Using MACE-MPA-0 in MACE, we search for the pressure at which the density of Ta3VO10 (Pm) equals 6.67 g/cm³, give or take 0.03 g/cm³. Since calculations could be done at 0, 5, 10, 15 and 20 GPa only, the question must be answered among these values.

Starting at 0 GPa, we find 6.47 g/cm³.

With the value too low, the relevant fact is that pressure raises the density. Accordingly the next run uses 5 GPa, giving 6.65 g/cm³.

This is within the tolerance, so the search ends here.